### Finding the pressure that gives ZnCdSe2 (P3m1) the wanted density

The task was to determine the pressure that brings the density of ZnCdSe2 (P3m1) to 5.44 g/cm³ within 0.03 g/cm³. I used PET-MAD-S 1.6 in UPET for this. Runs are possible only at the following settings: 0, 2, 4 and 6 GPa.

At 4 GPa, the first calculation gave 5.79 g/cm³. With the result too high, I relied on the fact that pressure raises the density. That points towards 0 GPa, which gave 5.42 g/cm³. With this result the target is met within the tolerance, after two runs.